Which of these 13 crystals that contain tantalum has a mean nearest-neighbour distance of 1.86 Å, within 0.03 Å? We calculate the mean nearest-neighbour distance one candidate at a time with PBEsol in VASP.

We already have the mean atomic mass of each candidate, shown below.

```
candidate    structure  mean atomic mass (u)
Ta5Ge3          I4/mcm                   140
Ta3CoPd2Ge3       Amm2                   115
TaNb2C3          P-3m1                    67
ZrTaNbN3          Amm2                    68
TiTa2V5C4         P3m1                    59
TaWO5             Amm2                    64
TaNb3Si3Ge          Pm                    77
Ta3Nb2Si3C2       Imm2                    84
TaWMo2C4         P-6m2                    76
Ta2CrWP4          P3m1                    90
TaAlO4              Pc                    45
TaCo5CuRu         Pmm2                    80
TaMnH             Amm2                    79
```

For crystals that contain tantalum, earlier results point to a pattern: when the mean atomic mass is higher, the mean nearest-neighbour distance is mostly larger as well. We choose candidates with that in mind. The first calculation, for TaCo5CuRu, gives a mean nearest-neighbour distance of 2.49 Å. That is too high, so the next pick has a lower mean atomic mass: TaAlO4, at 45 u. It gives 1.87 Å. So this crystal is the one we were looking for.